## Finding the pressure that gives TaAl2Ni (I4/mmm) the lattice parameter a we want

For TaAl2Ni (I4/mmm), we look for the pressure that brings the lattice parameter a to 3.810 Å, within 0.002 Å. Each run uses PBEsol in GPAW 26.7.0. Here the calculations cover 0, 1.5, 3, 4.5 and 6 GPa and no other settings.

We start at 0 GPa and get 3.851 Å. Right now we are too high. Here the physics helps: pressure usually shortens the lattice parameters. That points us to 1.5 GPa, which gives 3.840 Å. The linear estimate from the last two runs puts the target at about 5.6 GPa. So we go to 6 GPa, the nearest setting we have, which gives 3.809 Å. Close enough: the result sits within the tolerance, so the search ends here.